Calculations with PET-OMAD-S in UPET are carried out on 10 crystals of space group R-3m, one at a time, to find one with a maximum zone-centre phonon frequency without LO shift of 611 cm⁻¹, within 30 cm⁻¹. Each candidate is listed below together with its mean atomic mass, which is already known.

<table>
<tr><th>candidate</th><th>mean atomic mass (u)</th></tr>
<tr><td>KYS2</td><td>48</td></tr>
<tr><td>ZrHf2N2</td><td>95</td></tr>
<tr><td>ZnB12C2</td><td>15</td></tr>
<tr><td>InAlN2</td><td>42</td></tr>
<tr><td>CsYS2</td><td>71</td></tr>
<tr><td>Ti2N</td><td>37</td></tr>
<tr><td>ZrHfN2</td><td>74</td></tr>
<tr><td>RbYS2</td><td>60</td></tr>
<tr><td>Mg3ZnSe4</td><td>57</td></tr>
<tr><td>SiC</td><td>20</td></tr>
</table>

Previous calculations on crystals of space group R-3m show a tendency for the maximum zone-centre phonon frequency without LO shift to be lower when the mean atomic mass is higher. This tendency informs the choice of the next candidate.

The search begins with ZrHf2N2. Its maximum zone-centre phonon frequency without LO shift is calculated to be 516 cm⁻¹.

This is too low, so a crystal with a lower mean atomic mass is chosen next: ZrHfN2, with a mean atomic mass of 74 u. It gives 559 cm⁻¹.

A linear estimate from the two most recent results puts the target near a mean atomic mass of 49 u. The nearest remaining candidate is KYS2 (48 u), which yields 266 cm⁻¹.

Against the expected trend, KYS2 lies further from the target than before. The mean atomic mass evidently does not determine the result alone, and the search proceeds. As the result is too low, a candidate with a lower mean atomic mass is taken next. For SiC (20 u), the calculation gives 951 cm⁻¹.

On a linear estimate from the last two results, the target corresponds to a mean atomic mass of about 34 u. The candidate nearest to this is Ti2N, at 37 u, and the calculation gives 617 cm⁻¹.

This crystal meets the criterion, and no further candidates need to be examined.